## Locating a target shear modulus among crystals of space group R3m

Here the task is to find, among 13 crystals of space group R3m, a crystal with a shear modulus of 18.39 GPa, within 0.90 GPa. The shear modulus is calculated in UPET with PET-OMAD-S, candidate by candidate. From earlier calculations, the mean nearest-neighbour distances of the candidates are as follows.

| candidate | mean nearest-neighbour distance (Å) |
|---|---|
| Al3Ga2Sb4As | 2.59 |
| Ga7SbAs6 | 2.46 |
| Zn3CdTeSe3 | 2.50 |
| CuGePS | 2.21 |
| Zn4TeSeS2 | 2.38 |
| Mg5SeS4 | 2.46 |
| Zn3Cd2Te3Se2 | 2.61 |
| Si7C3 | 1.98 |
| ZnHg7Te5Se3 | 2.70 |
| Ga3InSb3P | 2.53 |
| TaNb2WGe4 | 2.57 |
| ZnCd3TeSe3 | 2.55 |
| Cd5Te2Se2S | 2.65 |

For crystals of space group R3m, previous results indicate that the shear modulus is mostly lower where the mean nearest-neighbour distance is larger. The search uses this to select candidates. For Zn3CdTeSe3, the first candidate, the calculated shear modulus is 23.32 GPa. The value exceeds the target, so the search moves to a larger mean nearest-neighbour distance, taking TaNb2WGe4 (2.57 Å). Its result is 37.15 GPa. With TaNb2WGe4, the value moved away from the target instead of toward it. Evidently the mean nearest-neighbour distance is not the only factor, and the search goes on. To bring the value down, a crystal with a larger mean nearest-neighbour distance is needed. ZnHg7Te5Se3, with 2.70 Å, gives 12.88 GPa. The last two results, joined by a straight line, point to a mean nearest-neighbour distance of about 2.67 Å. The next candidate is Cd5Te2Se2S, whose mean nearest-neighbour distance of 2.65 Å comes closest, and it gives 14.89 GPa. The value falls short of the target, so the search moves to a smaller mean nearest-neighbour distance, taking Zn3Cd2Te3Se2 (2.61 Å). Its result is 18.95 GPa. The result agrees with 18.39 GPa within the tolerance, which identifies this crystal as the one sought.